At which strain along [111] under uniaxial stress does the band gap of Na3PS4 (I-43m) come to 2.077 eV, to within 0.006 eV? This question is addressed through PBEsol calculations carried out in VASP. Runs are possible at 0, +1.5, +3 and +4.5 % and at no other settings.

The initial run was made at 0 % and produced 2.140 eV. The first run used the setting at one end of the range, and its value came out too high. That leaves only the settings on one side, so +1.5 % is tried next. It gives 2.112 eV. A straight line through the last two runs reaches the target at about +3.4 %. The nearest available setting is +3 %, which gave 2.089 eV. The last step went in the right direction but not far enough, so the next run was made further on, at +4.5 %. It gave 2.060 eV. The search ends without a setting that satisfies the tolerance. The target of 2.077 eV falls between the results for the adjacent settings +3 % and +4.5 %, and both remain outside the tolerance. Of these, +3 % comes closest, giving 2.089 eV. A straight line between the two results would reach the target at about +3.6 %.